Which of 13 films with (11-20) faces has an electron affinity of 3.754 eV, within 0.040 eV? To answer this, the electron affinity was calculated for one candidate at a time with HSE03 in VASP 6.6.1. All crystal structures were relaxed beforehand with PBEsol.

Each candidate's band gap has been obtained in earlier calculations. The values are summarised in the following table.

\begin{tabular}{lrrr}
\hline
candidate & crystal structure & film & band gap (eV) \\
\hline
In3SbAsP(11-20) & P3m1 & 6.5 Å & 0.8 \\
LiScS2(11-20) & P-6m2 & 17.4 Å & 2.0 \\
GaInAs2(11-20) & R3m & 10.4 Å & 1.2 \\
AlInP2(11-20) & R3m & 8.0 Å & 1.9 \\
NaCrS2(11-20) & P-3m1 & 7.0 Å & 1.2 \\
MgZn3O4(11-20) & P3m1 & 8.1 Å & 3.1 \\
AgHF2(11-20) & R-3m & 7.4 Å & 3.6 \\
AlGaInP3(11-20) & P3m1 & 4.0 Å & 2.5 \\
In2CS(11-20) & P3m1 & 3.8 Å & 1.6 \\
CdPbSeS(11-20) & R3m & 4.1 Å & 2.5 \\
Si2Ge(11-20) & P3m1 & 7.8 Å, H-capped & 1.7 \\
ZnHgSe2(11-20) & P3m1 & 8.3 Å & 1.9 \\
Pb4SeS3(11-20) & R-3m & 10.5 Å & 0.3 \\
\hline
\end{tabular}

In earlier results for films with (11-20) faces, a larger band gap usually came with a smaller electron affinity. Candidates were selected with this in mind. For CdPbSeS(11-20), the first candidate, the result is 3.037 eV. Since the value falls short, a candidate with a smaller band gap comes next. That is In3SbAsP(11-20) (0.8 eV), which gives 4.417 eV. Joining the last two results by a straight line gives an estimated band gap of about 1.6 eV, and In2CS(11-20), with 1.6 eV, is the closest candidate left. Its result is 3.780 eV. Hence this crystal is the one being looked for, and no further candidates need to be examined.